**Search over biaxial strain in the (0001) plane for a target mean nearest-neighbour distance of CdS (wurtzite)**

Goal: the biaxial strain in the (0001) plane at which the mean nearest-neighbour distance of CdS (wurtzite) reaches 2.540 Å, within 0.002 Å. Calculations use PET-MAD-S 1.6+D3(BJ) in UPET. Calculations can be done for -1.2, 0, +1.2 and +2.4 % and for no other settings.

First setting 0 %. The value comes out as 2.528 Å.

The value so far is too low. It is known that stretching a crystal usually moves its atoms apart. So the next setting is +1.2 %. It gives 2.539 Å.

This lies within the tolerance. The search ends.